At which strain along [001] under uniaxial stress does the mean nearest-neighbour distance of LaSn3 (Cu3Au type) reach 3.384 Å, within 0.001 Å? We answer this with r2SCAN calculations in the unnamed plane-wave code. Only the settings 0, +0.75, +1.5 and +2.25 % are available, so the search is limited to these values.

At 0 %, the first result is 3.393 Å. The value from the first run, made at the extreme setting, is too high. With only one direction left, we take +0.75 % next. The result is 3.384 Å. The result matches the target within the tolerance, so we stop here.